# Finding the thickness of a film with (10-10) faces that gives MgO (P6_3/mmc) a target mean nearest-neighbour distance

Which thickness of a film with (10-10) faces gives MgO (P6_3/mmc) a mean nearest-neighbour distance of 2.0001 Å, within 0.0008 Å? We address this with PBE calculations in VASP. Calculations are available only at 9.1, 12.2, 15.2 and 18.3 Å.

The first run, at 15.2 Å, gives 2.0131 Å. The first value is too high. To learn which way to move, we run at 9.1 Å. This gives 2.0004 Å. It matches 2.0001 Å within the tolerance. The search ends after two runs.